For ZrTi3Si2Ge2 (Pm), we look for the pressure that gives a density of 5.87 g/cm³ within 0.03 g/cm³, using PBE calculations in VASP 6.6.1. Runs are possible only at 0, 4, 8, 12 and 16 GPa, and the search therefore stays within this set.

We start at 0 GPa and obtain 5.55 g/cm³.

The current value is too low. Since pressure raises the density, the search moves to 8 GPa, which gives 5.86 g/cm³.

The result meets the target of 5.87 g/cm³ within the tolerance, so the search stops here.